Finding a chosen band gap among crystals that contain oxygen

Using VASP 6.6.1 with HSE06, candidates among 14 crystals that contain oxygen are calculated one by one until one has a band gap of 2.425 eV, within 0.200 eV.

Earlier calculations give the formation energy of each candidate:

| candidate | structure | formation energy (eV/atom) |
|---|---|---|
| CaZrAl2O6 | R32 | -3.22 |
| Sr6GeO8 | Fm-3m | -2.58 |
| Ba2Al3GaO8 | P3 | -2.99 |
| BaSnO3 | cubic perovskite | -2.30 |
| ZrHfSiGeO8 | I-4m2 | -3.05 |
| MgNbVO6 | Cm | -2.68 |
| Mg4ZnCdO6 | P-3m1 | -2.28 |
| SnSO | Imma | -0.92 |
| CaSn2O5 | C2/c | -2.00 |
| Ba2YTaO6 | C2/m | -3.34 |
| Nb2MoO8 | Cmm2 | -2.48 |
| ScAlO3 | R3c | -3.44 |
| La2ScInO6 | C2/m | -3.17 |
| BaCaInRuO6 | F-43m | -1.97 |

Earlier results for crystals that contain oxygen show that those with a higher formation energy mostly have a smaller band gap. This guides the choice.

1. The first calculation, for MgNbVO6, gives 4.143 eV.
2. The result is above target. Next comes BaCaInRuO6, whose formation energy is higher at -1.97 eV/atom, and it gives 2.386 eV.

That matches. Search done after two runs.